### Finding the strain along [111] under uniaxial stress that gives ZnTe (zinc blende) a target mean nearest-neighbour distance

To find the strain along [111] under uniaxial stress at which ZnTe (zinc blende) has a mean nearest-neighbour distance of 2.629 Å (within 0.001 Å), I ran a series of PBEsol calculations in Quantum ESPRESSO. Calculations can only be run at the following settings: 0, +1, +2 and +3 %.

At 0 %, the calculation gives 2.626 Å.

At this point the result is too low. It is known that stretching a crystal usually moves its atoms apart, so the search moves to +2 %. This gives 2.633 Å.

Linearly, the target would be reached at about +0.9 %. The nearest setting available is +1 %, and it yields 2.629 Å.

The result is within the tolerance, which ends the search after three runs.

For completeness, the runs are listed here in the order in which they were done.

| strain (%) | mean nearest-neighbour distance (Å) |
|---|---|
| 0 | 2.626 |
| 2 | 2.633 |
| 1 | 2.629 |